## A target Debye temperature among crystals that contain boron

Our search covers 12 crystals that contain boron. The target is a Debye temperature of 420.36 K with a tolerance of 20.00 K. Each step is one calculation with MACE-MPA-0 in MACE. Each candidate comes with a known mean atomic mass, as listed here.

| candidate | mean atomic mass (u) |
|---|---|
| FePdB2 (Imma) | 46 |
| CoPdB (Ima2) | 59 |
| NbVBC (R3m) | 42 |
| BN (zinc blende) | 12 |
| LaCr2BO6 (R32) | 35 |
| Mg2FeB6 (C2/m) | 19 |
| Ta8B3C (P422) | 124 |
| Ga3BP2N2 (P-4m2) | 39 |
| Ta2B (CdI2 type) | 124 |
| TaVBe2B2 (P-6m2) | 45 |
| Ta3B2C (Amm2) | 96 |
| Co8BC3 (C2/m) | 43 |

In earlier results for crystals that contain boron, crystals with a higher mean atomic mass mostly show a lower Debye temperature. The choice of candidate follows this trend. We begin with TaVBe2B2. Its Debye temperature comes out as 868.46 K. Too high. To bring the value down, we move to a higher mean atomic mass. The next candidate is Ta3B2C with 96 u, and it gives 398.01 K. Too low. To bring the value up, we move to a lower mean atomic mass. The next candidate is CoPdB with 59 u, and it gives 369.14 K. The rule of thumb fails for CoPdB. Its result lies further from the target, so the mean atomic mass does not tell the whole story. We go on. We are below the target, so the next crystal should have a lower mean atomic mass. FePdB2 fits, with 46 u, and gives 410.43 K. The result lies within the tolerance, so we have found the crystal we wanted after four runs.